For TiTaSi3Ge (C2), the biaxial strain in the (100) plane is varied until the calculated density equals 7.600 g/cm³ within 0.020 g/cm³. All runs use PBE in VASP. Only the following settings can be evaluated: -3.6, -2.4, -1.2 and 0 %.

At 0 %, the initial run gives 7.176 g/cm³. At this stage the result is too low. It is known that stretching a crystal usually lowers its density. The search therefore moves to -2.4 %, where the value is 7.452 g/cm³.

Using a linear estimate from the last two runs, the target lies at about -3.7 %. The nearest available setting, -3.6 %, gives 7.593 g/cm³. This is within the tolerance of the target, and the search ends.